### Locating the pressure at which ZnAl2SiO6 (P-3m1) attains a required volume per atom

To identify the pressure giving a volume per atom of 9.900 Å³ (tolerance 0.030 Å³) for ZnAl2SiO6 (P-3m1), we performed PBE+D3(BJ) calculations in VASP 6.6.1 at several settings. Runs are available at 0, 1.5, 3 and 4.5 GPa and at no other settings.

A calculation at 0 GPa gives a value of 10.296 Å³. Because pressure lowers the volume per atom, a result that is too high points towards 3 GPa. The calculation at that setting gives 9.905 Å³. With the target of 9.900 Å³ now matched within the tolerance, the search ends after two runs.